### Finding the strain along [1-100] under uniaxial stress that gives Mo2SeS3 (P3m1) a wanted minimum direct gap

We look for the strain along [1-100] under uniaxial stress that brings the minimum direct gap of Mo2SeS3 (P3m1) to 1.19 eV, allowing a deviation of 0.01 eV. The runs are PW91 calculations carried out in FLEUR MaX-R8.1. The geometries were taken from an earlier relaxation with PBE+D3(BJ), a method different from the one used here. Here the available settings are 0, +1.2, +2.4 and +3.6 %, and results exist for no others.

Starting at 0 %, the result is 1.31 eV.

We started at one end of the available settings, and the value there is too high. Only the settings on the opposite side can help, so the next run uses +2.4 % and yields 1.20 eV.

That is close enough to the target, and the search is complete after two runs.